Search among crystals that contain sulfur for a specified minimum direct gap

The aim is to identify, among 12 crystals that contain sulfur, one whose minimum direct gap equals 1.21 eV within 0.08 eV. Each candidate is calculated separately in VASP using RPBE. All structures used here were previously relaxed with PBEsol.

The table below gives the known mean atomic mass for every candidate.

| candidate | mean atomic mass (u) |
|---|---|
| Na2SO4 (Fddd) | 20.29 |
| Bi2SO2 (I4/mmm) | 96.40 |
| BaB2S4 (Cc) | 41.03 |
| La2ZrFeS6 (Fm-3m) | 61.72 |
| ScAgS2 (R3m) | 54.24 |
| Ca6SeSO4 (P-3m1) | 34.62 |
| GeS2 (I-42d) | 45.58 |
| Rb2S (Pnma) | 67.67 |
| Sn4SeS7 (R3m) | 64.85 |
| ZrHfS4 (P-4m2) | 66.33 |
| In2S3 (R-3c) | 65.16 |
| In2TeS (Pmn2_1) | 97.32 |

For crystals that contain sulfur, previous results show a tendency for the minimum direct gap to be smaller where the mean atomic mass is higher. This is used to guide the search.

Calculated first, Bi2SO2 gives a minimum direct gap of 1.66 eV. With the value too high, In2TeS is chosen next for its higher mean atomic mass of 97.32 u. The calculation returns 1.25 eV. The deviation from the target is within the tolerance, which identifies this crystal as the one sought.